This entry records a search for the pressure at which CsBr (CsCl type) attains a melting point of 1743 K to within 80 K, using r2SCAN in VASP 6.6.1. Melting points come from a machine-learned potential, with a correction to r2SCAN. For this question the available runs cover 0, 1.5, 3 and 6 GPa only.

At 0 GPa, the starting point, the calculation yields 734 K. The opening run sat at the end of the available range and fell short of the target. Only one direction is left to try, so 1.5 GPa follows, with a result of 1361 K.

A linear estimate from the last two results puts the target near 2.4 GPa, so the next run is at 3 GPa, the closest setting available, and gives 1770 K. This result lies within the tolerance, and the search ends.